# Pressure and the Young's modulus of CsBr (CsCl type)

This search determines the pressure that brings the Young's modulus of CsBr (CsCl type) to 61.9 GPa (tolerance 2.0 GPa). Each run is a PET-OMAD-S calculation in UPET. Runs are available only at 0, 2, 4 and 8 GPa.

The first run, at 0 GPa, gives 22.8 GPa.

The starting run, at the edge of the range, returned a value below the target. This leaves settings on a single side. The run with 2 GPa follows and yields 34.8 GPa.

A straight line through the last two runs reaches the target at about 6.5 GPa. The nearest available setting, 8 GPa, gives 61.0 GPa.

This is within the tolerance, and the search ends.